## Finding the share of P replaced by Sb that gives Al5AsP4 (I-4) a chosen volume per atom

Using MACE-MPA-0 in MACE, we search for the share of P replaced by Sb at which the volume per atom of Al5AsP4 (I-4) comes to 26.0 Å³, allowing a deviation of 0.4 Å³. The calculations cover only the settings 0, 25, 50, 75 and 100 %.

We begin at 50 % and obtain 24.3 Å³.

The value falls short of the target, and one point alone gives no direction. We therefore run at 100 % and find 28.4 Å³.

Drawing a straight line through the last two results, we expect the target at about 71 %. The nearest setting we can use is 75 %, which yields 26.2 Å³.

With this value inside the tolerance, the search stops. It takes three runs in all.